### Search for the pressure that gives Te2Se7 (P1) the wanted density

At which pressure does the density of Te2Se7 (P1) reach 5.910 g/cm³, within 0.020 g/cm³? This was determined with PBEsol calculations in VASP 6.6.1. At 0, 0.5, 1 and 2 GPa, and at no other setting, runs could be performed.

The first run, at 0 GPa, gives 5.818 g/cm³. The value obtained so far is too low. Since pressure raises the density, the next run uses 1 GPa, which gives 6.013 g/cm³. Next, 0.5 GPa is chosen as the available setting nearest to 0.47 GPa, where a straight line through the last two results meets the target. It gives 5.922 g/cm³. Since this is within the tolerance, no further runs are needed, and the search is complete after three runs.